### Searching crystals of space group P3m1 for a given Debye temperature

The aim is to find, among 8 crystals of space group P3m1, a crystal whose Debye temperature is 345.45 K to within 20.00 K. Candidates were calculated one after another using PET-OMat-S in UPET 0.3.1. Values of the mean nearest-neighbour distance from earlier calculations are available for all candidates and are shown in the table.

```
candidate    mean nearest-neighbour distance (Å)
ZrNbCN                                     2.259
NbMo2CN2                                   2.184
NiCuPt                                     2.544
TiCuAg                                     2.699
MgCdCu2O4                                  2.012
TiCo6Si3Pb3                                2.480
Al3Bi2As                                   2.634
Al6PN5                                     1.940
```

The selection is guided by earlier results for crystals of space group P3m1: in these, a larger mean nearest-neighbour distance mostly goes with a lower Debye temperature.

The first candidate is ZrNbCN, whose Debye temperature comes out as 604.59 K. The next candidate is Al3Bi2As, selected for its larger mean nearest-neighbour distance of 2.634 Å, since the previous value was too high. Its result is 236.34 K. Linear estimate from the last two points: target at a mean nearest-neighbour distance of about 2.523 Å. Closest remaining candidate: NiCuPt, at 2.544 Å. Result: 343.75 K. Since the value is within the tolerance, this crystal is identified as the one sought, and no further candidates need to be examined.